Starting from 14 crystals that contain nitrogen, candidates were calculated one by one with PET-OMAD-S in UPET to find one with an entropy at 298 K of 18.3 J/(K·mol of atoms), within 0.6 J/(K·mol of atoms).

The mean atomic mass of every candidate was already known and is listed below.

```
candidate          mean atomic mass (u)
Ga3P2N (P3m1)                     47.52
Ti4C3N (Pm-3m)                    30.19
Ga2PN (P-4m2)                     46.11
Ga4AsN3 (P-43m)                   49.48
GaAlN2 (Cm)                       31.18
Al4PN3 (P-43m)                    22.62
Al2GaN3 (I-4m2)                   27.62
Sc3ZrN4 (Pm-3m)                   35.27
Ga3As2N (I-4m2)                   62.17
Hf4CN3 (Pm-3m)                    96.00
NbN (WC type)                     53.46
Ca3GeN (Pm-3m)                    41.37
Ta2MoN3 (P-6m2)                   83.31
Zr2HfCN2 (I4/mmm)                 66.83
```

Earlier results for crystals that contain nitrogen showed that those with a higher mean atomic mass mostly had a higher entropy at 298 K. This guided the choice of candidates.

The first candidate was Al4PN3, with an entropy at 298 K of 13.9 J/(K·mol of atoms). The result was below the target, and the next candidate was chosen with a higher mean atomic mass. This was Sc3ZrN4 (35.27 u), which gave 14.9 J/(K·mol of atoms). The straight line through the two latest results met the target at a mean atomic mass of about 78.28 u, and Ta2MoN3, at 83.31 u, was the nearest candidate left. It gave 18.7 J/(K·mol of atoms). This crystal met the target of 18.3 J/(K·mol of atoms) and was therefore the one sought.